### Crystals that contain tungsten with a prescribed bulk modulus

Task: find, among 11 crystals that contain tungsten, a crystal whose bulk modulus is 83 GPa (tolerance 6 GPa). Method: PBEsol, program: GPAW 26.7.0, one candidate per run. For each candidate, the volume per atom is already available from previous calculations:

```
candidate	structure	volume per atom (Å³)
WN	WC type	10.059
WSe3	ReO3 type	29.190
Ba2WMoO6	Fm-3m	13.047
CoWSi2Ge2	P4/mmm	13.429
WMoSiGe3	Amm2	14.499
Ta2WB6	R-3m	8.943
NbWSi2Ge2	Cmmm	14.647
AlRu2W	Heusler	14.003
TaRuWMo	F-43m	15.436
VWSi	half-Heusler	16.714
WTeO6	P4mm	13.544
```

For crystals that contain tungsten, earlier results indicate that the bulk modulus is mostly lower where the volume per atom is larger. The choice of candidates follows this trend.

The first candidate is CoWSi2Ge2. Its bulk modulus comes out at 186 GPa. The value is above the target. The next candidate, VWSi, has a larger volume per atom of 16.714 Å³ and yields 163 GPa. From the last two results, a straight line places the target near a volume per atom of 28.140 Å³. Nearest among those left: WSe3 (29.190 Å³). Result: 84 GPa. The result is within the tolerance, so this is the crystal that was looked for.